For ZrTiPtS6 (single layer), the ionisation energy should reach 6.608 eV, within 0.010 eV. The task is to find the biaxial strain in its plane at which this happens. Each run is an r2SCAN calculation in VASP 6.6.1. The calculations can only be done at 0, +0.75, +1.5 and +3 %.

The first run, at +0.75 %, gives 6.538 eV. The result is below the target. With only one run, the direction is not yet known. A second run at 0 % gives 6.472 eV.

The last two runs define a straight line. This line reaches the target at roughly +1.55 %. The run at the nearest setting, +1.5 %, gives 6.601 eV. This result is within the tolerance of the target. The search ends here.